## Finding the thickness of a film with (001) faces that gives Na3SbSe4 (I-43m) a chosen minimum direct gap

This section looks for the thickness of a film with (001) faces that gives Na3SbSe4 (I-43m) a minimum direct gap of 1.05 eV, allowing a tolerance of 0.03 eV. The calculations were carried out with PBEsol in the unnamed plane-wave code. For this part of the report, the only settings that could be modelled were 7.4, 11.1, 14.8 and 18.5 Å.

A first run was made at 7.4 Å, and the result is 1.59 eV.

The first run used the setting at one end of the available range, and the value it gave was too high. This meant that only the settings on one side of it were left to try, so the next run used 11.1 Å, which gave 1.22 eV.

Since the last step did not go far enough, the next run was at 14.8 Å, further on. The result is 1.10 eV.

The value moved towards the target without reaching it, so 18.5 Å was tried next and gives 1.03 eV.

This is within the tolerance, so the search ended here.